Finding a target degree of spin polarisation near the Fermi level among crystals that contain palladium

Among 15 crystals that contain palladium, one with a degree of spin polarisation near the Fermi level of 70.95 %, within 2.00 %, was sought. Each candidate was calculated in turn with r2SCAN in VASP 6.6.1. Values of the volume per atom were available from earlier calculations for all candidates. They are collected in the table below.

| candidate | volume per atom (Å³) |
|---|---|
| FeCoPdPt (Pmmm) | 13.55 |
| Co3Pd2RuSi3 (Amm2) | 12.43 |
| Co6NiPd (Pmm2) | 11.29 |
| FeNi6Pd (P4/mmm) | 11.30 |
| MnFeNiPd (P4mm) | 13.09 |
| CoPdGe (P4/nmm) | 13.56 |
| Co2Ni2Pd (R-3m) | 11.69 |
| FeNi2Pd (R3m) | 12.22 |
| CoPd3Ge2 (Amm2) | 14.95 |
| CrNiPdPt (P2/m) | 13.93 |
| CoNi4Pd2Pt (P4mm) | 12.47 |
| CoNiPdPt (P2/m) | 13.28 |
| PdRuGe (P4/nmm) | 15.32 |
| NiPd (R-3m) | 13.17 |
| MnNi6Pd (P4/mmm) | 11.52 |

The choice of the next candidate was guided by earlier results for crystals that contain palladium: in these, a larger volume per atom was mostly found together with a lower degree of spin polarisation near the Fermi level.

The first calculation, for NiPd, gave a degree of spin polarisation near the Fermi level of 49.52 %. To raise the value, a smaller volume per atom was needed. Co2Ni2Pd, with a volume per atom of 11.69 Å³, came next and gave 74.42 %. A straight line through the last two results put the target at a volume per atom of about 11.90 Å³. Of the crystals left, FeNi2Pd came nearest (12.22 Å³), and it gave 70.80 %. With this, the crystal matching 70.95 % had been found, after three runs.